Which biaxial strain in the (001) plane brings LaC2 (I4/mmm) to the wanted Fermi velocity?

Our target is a Fermi velocity of 7.58 ×10⁵ m/s for LaC2 (I4/mmm), within 0.01 ×10⁵ m/s. We vary the biaxial strain in the (001) plane and calculate each setting with r2SCAN+SOC in the unnamed plane-wave code. At present the workflow accepts just the settings -1.2, 0, +1.2 and +2.4 %.

The first run, at 0 %, gives 7.48 ×10⁵ m/s. We are below the target, but one result cannot show the direction. A second run at +1.2 % gives 7.40 ×10⁵ m/s. Drawing a straight line through the last two results, we expect the target at about -1.5 %. The closest setting we can use is -1.2 %, which gives 7.58 ×10⁵ m/s. That meets the tolerance, and the search for 7.58 ×10⁵ m/s ends here.